To find a crystal with a transverse speed of sound of 4.276 km/s within 0.080 km/s among 9 crystals of three elements, candidates are calculated one after another with r2SCAN+D3(BJ) in the unnamed plane-wave code. Known values of mean atomic mass for the candidates are as follows.

```
candidate	mean atomic mass (u)
Na6CdBr8 (Fm-3m)	59.31
Sc4C3N (Pm-3m)	28.73
Al4AsP3 (Cm)	34.47
ScGaN2 (P3m1)	35.67
NaNbO3 (R-3)	32.78
MgGeO3 (R-3)	28.99
ScInN2 (P3m1)	46.95
NaTaO3 (R-3)	50.39
La2ReO5 (P4/n)	68.00
```

Among crystals of three elements, a higher mean atomic mass mostly goes with a lower transverse speed of sound, according to earlier results. The search uses this trend to pick the next candidate. The search opens with ScInN2, at 3.070 km/s. The next candidate, MgGeO3, has a lower mean atomic mass of 28.99 u, chosen because the last result was too low. Its result is 4.702 km/s. A linear estimate from the last two results places the target near a mean atomic mass of 33.68 u. The closest remaining candidate is Al4AsP3 (34.47 u), which yields 4.271 km/s. With this result the crystal sought is found, and no further candidates are examined.